Finding a crystal with a set density among crystals that contain silicon

We searched 11 crystals that contain silicon for one with a density of 7.00 g/cm³ (within 0.30 g/cm³). Candidates were calculated one after another with MACE-MPA-0 in MACE.

For each candidate, the mean atomic mass was known beforehand:

| candidate | structure | mean atomic mass (u) |
|---|---|---|
| La2CuSi | P4/mmm | 92.36 |
| YRh2Si2 | I4/mmm | 70.18 |
| ScNi2Si2 | I4/mmm | 43.70 |
| HfTaSiC | P4/mmm | 99.88 |
| MnSi | CsCl type | 41.51 |
| Zr3Ru2MoSi3 | Amm2 | 72.89 |
| Ni6Si2B | P-62m | 46.57 |
| Si9C5 | R3m | 22.34 |
| HfTa2SiC2 | P3m1 | 98.75 |
| Pt3Ir5Si4 | P3m1 | 138.22 |
| VCo2NiSi2 | Pmn2_1 | 47.28 |

Earlier results had shown that, for crystals that contain silicon, the mean atomic mass and density mostly rise together, a higher mean atomic mass going with a higher density. This informed the choice.

A first calculation for HfTa2SiC2 gave 12.22 g/cm³. This was too high, so a crystal with a lower mean atomic mass came next: VCo2NiSi2, whose mean atomic mass is 47.28 u. It gave 6.83 g/cm³. This was the crystal we were looking for, so the search ended after two runs.